### Selecting from crystals of three elements a crystal with a required band gap

The question in this section is which of 11 crystals of three elements has a band gap of 0.80 eV, to within 0.07 eV. The band gap was calculated one candidate at a time with PBE+D3 in CP2K. Earlier calculations give the formation energy for every candidate, as shown in the following table.

| candidate | structure | formation energy (eV/atom) |
|---|---|---|
| ZnSn2O3 | P2_1/m | −1.1205 |
| MgZnBr4 | Cmmm | −1.2534 |
| Hg2SeS | P3m1 | −0.1904 |
| In2SeS | R3m | −0.5931 |
| ZnAlC | half-Heusler | 0.8094 |
| Zn4P2S | P4/mmm | −0.0673 |
| Al3Sb2As | P3m1 | −0.2501 |
| MgAl2Cu | Cmcm | −0.1667 |
| MgZnO2 | Cm | −2.0083 |
| AlB5As6 | P-62m | 0.4573 |
| Ba2In2O5 | Ima2 | −2.0954 |

In earlier results for crystals of three elements, the formation energy and the band gap mostly move in opposite directions, with a higher formation energy going with a smaller band gap, and this guided the choice.

The first candidate is MgZnO2, and its band gap comes out as 1.75 eV.

The value is above the target, so the next candidate has a higher formation energy. This is In2SeS (−0.5931 eV/atom), which gives 0.45 eV.

Based on a straight line through the last two results, the formation energy needed is about −0.9741 eV/atom. The closest remaining candidate is ZnSn2O3 (−1.1205 eV/atom), giving 0.81 eV.

As this falls within the tolerance, this crystal is the one sought, and no further crystals were examined.